Calculations with r2SCAN in VASP 6.6.1 are used to identify the biaxial strain in the (001) plane that brings the mean nearest-neighbour distance of Ta2NbN3 (Imm2) to 2.0726 Å, within 0.0007 Å. Only the settings -1.2, 0, +1.2 and +2.4 % are accessible to calculation.

The starting point is 0 %, which gives 2.0805 Å. The result so far is too high. The relation that stretching a crystal usually moves its atoms apart determines the side on which the search continues, and the calculation at −1.2 % yields 2.0728 Å. The value falls within the accepted tolerance, which brings the search to an end after two runs.